The question is at which pressure the density of Ni2P (P-62m) reaches 7.74 g/cm³, within 0.02 g/cm³. This can be answered with calculations using PBEsol in the unnamed code. Only the following settings can be run: -2, -1, 0, 0.3, 0.7, 1.5, 3, 5, 7.5 and 10 GPa.

The first calculation is at -2 GPa and yields 7.56 g/cm³. Here it helps to recall that pressure raises the density. The value is currently too low, so the next run uses 0.3 GPa and gives 7.64 g/cm³. The linear estimate from the last two runs is about 3.18 GPa. The nearest setting I can use is 3 GPa, and it gives 7.73 g/cm³. This result is close enough to 7.74 g/cm³, and the search ends after three runs.